Matching a set ionisation energy: survey of films with (110) faces

Which of 14 films with (110) faces has an ionisation energy of 4.81 eV, within 0.04 eV? Candidates are calculated one by one, using PBE+D3(BJ) in CP2K. Earlier calculations give the following values of band gap for the candidates.

\begin{tabular}{lrrr}
\hline
candidate & crystal structure & film & band gap (eV) \\
\hline
RbKIBr(110) & P4/mmm & 14.1 Å & 4.1 \\
ZnCdTe2(110) & I-42d & 4.5 Å & 2.3 \\
GaP(110) & – & 10 Å, P at the surface & 1.0 \\
ZnCdTeS(110) & – & 9 Å, S at the surface & 1.1 \\
KF(110) & rock salt & 9.4 Å & 4.6 \\
InAs(110) & zinc blende & 10.8 Å & 0.6 \\
AlAs(110) & zinc blende & 12.2 Å & 1.1 \\
CuI(110) & zinc blende & 6.3 Å & 0.9 \\
CaHF(110) & half-Heusler & 5.7 Å & 4.0 \\
GeSn(110) & zinc blende & 10.8 Å, H-capped & 0.5 \\
Hg2TeSe(110) & Pmc2\_1 & 7.8 Å & 0.7 \\
InP(110) & zinc blende & 12.6 Å & 1.1 \\
In2Si2O7(110) & C2/m & 15.4 Å & 2.1 \\
SiC(110) & zinc blende & 9.3 Å, H-capped & 2.2 \\
\hline
\end{tabular}

For films with (110) faces, previous results indicate that the ionisation energy is mostly higher where the band gap is larger. The choice of the next candidate follows this trend.

First candidate: SiC(110), giving an ionisation energy of 5.11 eV. Being too high, this points towards a smaller band gap. The candidate ZnCdTeS(110), with a band gap of 1.1 eV, gives 5.45 eV. ZnCdTeS(110) went the wrong way, against the expected trend. Evidently the band gap does not decide the matter alone. Since the value is too high, the search moves to a smaller band gap and takes InAs(110) (0.6 eV), which yields 4.83 eV. This is the crystal sought, and the search ends after three runs.